The target was a minimum direct gap of 2.282 eV, within 0.100 eV, among 11 crystals that contain tin. Calculations used LDA in GPAW 26.7.0, one candidate at a time. All structures were taken from prior relaxations with PBE. For all candidates, the mean atomic mass was known beforehand:

| candidate | mean atomic mass (u) |
|---|---|
| Si5Ge6Sn (Pm) | 58 |
| NaSnBr2F (P4/mmm) | 64 |
| SnS2 (Fd-3m) | 61 |
| NaSnIBr2 (P4/mmm) | 86 |
| Si2SnC3 (P3m1) | 35 |
| Hf2SiSnO8 (P2) | 53 |
| K2Si2Sn2O7 (P-3m1) | 37 |
| SnPb3Te4 (P4/mmm) | 156 |
| HfSn3F10 (Pmmm) | 52 |
| Rb2SnCl6 (Fm-3m) | 56 |
| SnSiO4 (P2_1) | 35 |

Earlier data on crystals that contain tin linked a higher mean atomic mass with a smaller minimum direct gap in most cases. This relation, limited to crystals that contain tin, directed the search.

1. Candidate 1, Si2SnC3, gave a minimum direct gap of 2.409 eV.
2. The result lay above the target. The next candidate, K2Si2Sn2O7, had a higher mean atomic mass (37 u) and gave 3.108 eV.
3. The rule of thumb failed for K2Si2Sn2O7, whose result lay further from the target. The mean atomic mass was therefore not the whole story, and the search proceeded. Since the value exceeded the target, SnS2 was chosen for its higher mean atomic mass of 61 u. Its result was 1.059 eV.
4. A straight line through the last two results put the target at a mean atomic mass of about 47 u. Of the remaining candidates, HfSn3F10 came nearest (52 u) and gave 2.331 eV.

It matched 2.282 eV within the tolerance, which identified it as the crystal looked for. The search took four runs.